# A search of crystals of space group I-4m2 for a prescribed minimum optical phonon frequency

Among 16 crystals of space group I-4m2, we seek a crystal whose minimum optical phonon frequency equals 104.9 cm⁻¹ to within 4.0 cm⁻¹. Candidates are calculated one after the other with SevenNet-0, using SevenNet.

From earlier calculations, the bulk modulus of the candidates is as follows.

```
candidate   bulk modulus (GPa)
Li2ScInO4                95.94
Mg2Cu3O5                105.21
In5As2P3                 52.51
CsKBrNO8                 17.83
La3Si2N3O4              177.45
In2CuPSe2                53.05
Al3As2P                  76.72
VSbO4                   137.19
Ga2CuPSe2                66.75
SiGeSn2O8               183.67
Zn3Te2Se                 46.34
Zr2SiSnO8               183.35
HfTiSiGeO8              207.44
YTaSiGeO8               181.86
Al2CuPSe2                69.57
GaIn2As2P                52.44
```

Within crystals of space group I-4m2, those with a higher bulk modulus have in earlier results mostly shown a higher minimum optical phonon frequency. The next candidate is chosen with this in mind.

The first candidate is In5As2P3, whose minimum optical phonon frequency comes out as 42.0 cm⁻¹. The value lies below the target. Choosing a higher bulk modulus, the next candidate is La3Si2N3O4 at 177.45 GPa, giving 91.0 cm⁻¹. This is too low, so a crystal with a higher bulk modulus is taken next: HfTiSiGeO8, with a bulk modulus of 207.44 GPa. It gives 113.0 cm⁻¹. A straight line through the two latest results reaches the target at a bulk modulus near 196.40 GPa. With 183.67 GPa, SiGeSn2O8 is the nearest remaining candidate and gives 114.5 cm⁻¹. Against the expected tendency, SiGeSn2O8 lies further from the target than the previous candidate. The bulk modulus is thus not the only factor, and the search goes on. Since the value is too high, the search moves to a lower bulk modulus and takes YTaSiGeO8 (181.86 GPa), which yields 106.3 cm⁻¹. The crystal sought has thereby been found, after five runs in total.